For SiO2 (rutile), the pressure is to be found at which the band gap comes to 5.293 eV ± 0.020 eV. Each setting is calculated with PBEsol in GPAW. Calculations are available only at the following settings: 0, 2.5, 5 and 7.5 GPa.

A first calculation at 0 GPa returns 5.167 eV. At the outer end of the range, the first run fell short of the target. This leaves one direction open, and the protocol continues with 2.5 GPa. The value obtained there is 5.297 eV. The result lies close enough to the target of 5.293 eV, and the search stops after two runs. For reference, interpolating between the runs gives about 2.42 GPa as the setting for exactly 5.293 eV.